### Screening crystals that contain tin for bulk modulus

The search looks among 15 crystals that contain tin for one with a bulk modulus of 134 GPa, within 4 GPa. Candidates are calculated one by one with AM05 in SIESTA. The following values of mean nearest-neighbour distance come from earlier calculations on the candidates.

| candidate | structure | mean nearest-neighbour distance (Å) |
|---|---|---|
| Ba6GeSnO2 | Fm-3m | 2.9205 |
| Ba2ZrSnO6 | P4/mmm | 2.2566 |
| Mg2SiSnO6 | Cm | 1.8501 |
| MgSnN2 | R3m | 2.0651 |
| BaSnO3 | cubic perovskite | 2.2511 |
| SnP | rock salt | 2.7759 |
| FeRu2Sn | Heusler | 2.6679 |
| LiAlSn | half-Heusler | 2.7770 |
| TiSnO3 | P4mm | 1.9617 |
| MgSn2Bi2 | R-3m | 3.0703 |
| SnClF | P4/nmm | 2.6750 |
| SnSb | rock salt | 3.0594 |
| NaSn3 | Cu3Au type | 3.3270 |
| ZnCdSn2O6 | R3 | 2.0775 |
| Ag5Sn | R32 | 2.8974 |

For crystals that contain tin, earlier results link the mean nearest-neighbour distance to the bulk modulus: where the mean nearest-neighbour distance is larger, the bulk modulus is mostly lower. The choice of candidates follows this.

For Ba6GeSnO2, the first candidate, the bulk modulus comes out as 41 GPa. The target lies above this value, so ZnCdSn2O6, at a smaller mean nearest-neighbour distance of 2.0775 Å, is calculated next: 139 GPa. This is too high, so a crystal with a larger mean nearest-neighbour distance is next: BaSnO3, at 2.2511 Å. It gives 131 GPa. The crystal matches the target of 134 GPa. The search ends after three runs.